**Search over share of S replaced by Bi for a target lattice parameter c of NbMoSe2S2 (P-6m2)**

The question addressed is at which share of S replaced by Bi the lattice parameter c of NbMoSe2S2 (P-6m2) reaches 12.667 Å, within 0.020 Å. This is answered by PBE+D3(BJ) calculations in the unnamed code. For this question, results can be obtained at 0, 5.56, 12.5 and 25 % only.

A first run was made at 0 %, giving 12.356 Å. As the value from the first run, made at the edge of the available settings, was too low, only settings on one side are left to be considered. The run with 5.56 % gives 12.378 Å.

The next run was made further along, at 12.5 %, because the last step had not gone far enough. It gave 12.455 Å. A linear estimate from the last two runs places the target near 31.6 %. The closest available setting is 25 %, where 12.670 Å was obtained. As the target is reached within the tolerance, the search is stopped. Four runs were made in all.

For reference, the runs are tabulated below in the sequence in which they were performed.

```
share replaced (%),c (Å)
0,12.356
5.56,12.378
12.5,12.455
25,12.670
```